AlRe3 (Fm-3m): the share of Re replaced by V required for a given density

The question was at which share of Re replaced by V the density of AlRe3 (Fm-3m) reaches 9.402 g/cm³, within 0.600 g/cm³. It was answered by calculations with PBE in CP2K 2026.2. The settings at which runs are possible are limited to 0, 33.3, 66.7 and 100 %.

The first run, at 0 %, gave 16.691 g/cm³. Since the first run already used an extreme setting and its value came out too high, the search could only continue in one direction. The next run was made at 33.3 %, which gave 13.077 g/cm³.

A linear estimate from the last two runs puts the target at about 67 %, so the nearest setting available, 66.7 %, was used next. It gave 9.342 g/cm³. With this result the target of 9.402 g/cm³ is reached within the tolerance, and the search was ended after three runs.